Which of 10 films that contain chlorine has an ionisation energy of 6.17 eV, to within 0.06 eV? To answer this, the ionisation energy is calculated for one candidate at a time, with PBEsol in the unnamed code. For each candidate, the band gap is already known from previous calculations. These values are collected below.

| candidate | crystal structure | film | band gap (eV) |
|---|---|---|---|
| Si3SnCl(100) | – | 13 Å, H-capped, Cl at the surface | 0.676 |
| SrCl2(110) | fluorite | 17.1 Å | 4.662 |
| KNa2Cl3(010) | Immm | 11.8 Å | 4.944 |
| Li2BrCl(11-20) | P3m1 | 12.0 Å | 5.209 |
| Cs2TeCl6(111) | Fm-3m | 12.1 Å | 2.655 |
| Li2HCl(11-20) | R-3m | 11.6 Å | 3.588 |
| Ca2BrCl3(11-20) | P-6m2 | 4.7 Å | 4.732 |
| Na2MnCl4(010) | Pbam | 5.9 Å | 1.829 |
| Sr2FeClO3(100) | P4/nmm | 3.9 Å | 0.599 |
| CsCl(110) | CsCl type | 8.6 Å | 4.391 |

The choice is guided by earlier results for films that contain chlorine, in which those with a larger band gap mostly have a higher ionisation energy as well. We start with Li2HCl(11-20). Its ionisation energy is 5.35 eV. As the result lies below the target, the next choice is KNa2Cl3(010), with a larger band gap of 4.944 eV. It gives 6.43 eV. From the last two results, a straight line suggests a band gap of about 4.618 eV. The remaining candidate closest to this is SrCl2(110) (4.662 eV), giving 6.15 eV. This is the crystal that was sought, so the search stops after three runs.